Which of 13 crystals that contain calcium has a density of states near the Fermi level of 0.086 states/eV per atom, within 0.020 states/eV per atom? We calculate the density of states near the Fermi level for one candidate at a time with LDA in GPAW. Each candidate's mean nearest-neighbour distance, taken from earlier calculations:

```
candidate         structure  mean nearest-neighbour distance (Å)
CaCo2Ge2             I4/mmm                               2.4370
CaNiH3     cubic perovskite                               1.8640
CaPbH4                P-6m2                               2.2726
CaGeH4                P-6m2                               2.1609
Ca2AgPd2               Immm                               2.7320
CaPd5Se              P4/mmm                               2.5888
CaHg2Sb2              P-3m1                               2.8896
Ca2P                   R-3m                               2.7796
CaNi2As2             I4/mmm                               2.4668
CaHfPt2                Amm2                               2.7329
CaSi2             CdI2 type                               2.5676
CaSnH4                P-6m2                               2.2687
CaFe2As2             I4/mmm                               2.4273
```

Earlier results on crystals that contain calcium show mean nearest-neighbour distance and density of states near the Fermi level rising together in most cases. So a larger mean nearest-neighbour distance points to a higher density of states near the Fermi level.

Starting with CaHfPt2, we obtain 0.509 states/eV per atom.

The value is too high. Next comes CaGeH4, whose mean nearest-neighbour distance is smaller, at 2.1609 Å. It gives 0.095 states/eV per atom.

The target was 0.086 states/eV per atom, and this crystal meets it. We stop after two runs.